The question is which of 12 crystals that contain gallium has a band gap of 1.91 eV, to within 0.10 eV. Candidates are calculated one after the other with PBE in Quantum ESPRESSO 7.5.

The table below lists the formation energy for each candidate. These values come from earlier calculations.

| candidate | structure | formation energy (eV/atom) |
|---|---|---|
| AlGa3In4PN7 | Pm | -0.2151 |
| Y3GaO6 | R3 | -3.0292 |
| AlGa2SbN4 | P-4m2 | -0.2011 |
| GaBSb2 | R3m | 0.2827 |
| Sc4Ga3BN8 | Pm | -0.9662 |
| Ga5In2As7 | R3m | -0.2910 |
| GaMo6Sb | Pm-3 | -0.0254 |
| AlGa3Se6 | Cm | -0.5510 |
| Y2GaBN4 | Cm | -0.8467 |
| GaAlP2 | F-43m | -0.5308 |
| LiGaO2 | P4_12_12 | -1.9857 |
| Ga6AsP5 | R3 | -0.4034 |

Earlier work on crystals that contain gallium links the formation energy to the band gap inversely. Where the formation energy is higher, the band gap mostly falls. This guides the selection.

LiGaO2 is calculated first. The result is 3.24 eV.

The target lies below this value. The next crystal should have a higher formation energy, and Sc4Ga3BN8, at -0.9662 eV/atom, is chosen. Its result is 1.93 eV.

It meets the target of 1.91 eV within the tolerance. The search ends after two runs.